Calculations with PBEsol in VASP were run to find the biaxial strain in the (100) plane that brings the volume per atom of NiPtIr2Si4 (Pm) to 14.3 Å³, within 0.1 Å³. Runs are restricted to -1.2, 0, +1.2 and +2.4 %, and no intermediate settings can be computed.

With the first setting, 0 %, the value is 13.9 Å³. So far the value is too low. Since stretching a crystal usually gives it more volume, the next setting lies on the side that corrects this, and +2.4 % gives 14.4 Å³. The target of 14.3 Å³ is met within the tolerance, and no further runs are needed. Between the runs, interpolation gives about +1.92 % for exactly 14.3 Å³.